## Determination of the thickness of a film with (010) faces that yields a prescribed minimum direct gap in MgZnCd2Te4 (Cm)

A sequence of runs with PBE in GPAW 26.7.0 is carried out to identify the thickness of a film with (010) faces at which the minimum direct gap of MgZnCd2Te4 (Cm) equals 2.19 eV within 0.03 eV. The settings considered here are restricted to 4.6, 6.9, 9.2 and 11.5 Å.

Starting at 9.2 Å, the calculation gives 1.69 eV. The result falls short of the target. A second run, at 11.5 Å, is needed to establish the direction, and it gives 1.57 eV. The last step went in the wrong direction, so 6.9 Å, on the other side, is tried next. It gives 1.71 eV. Although the value moved toward the target, it did not reach it, and the search is continued at 4.6 Å, which gives 2.21 eV. The result is therefore sufficiently close to the target of 2.19 eV, and no further runs were needed.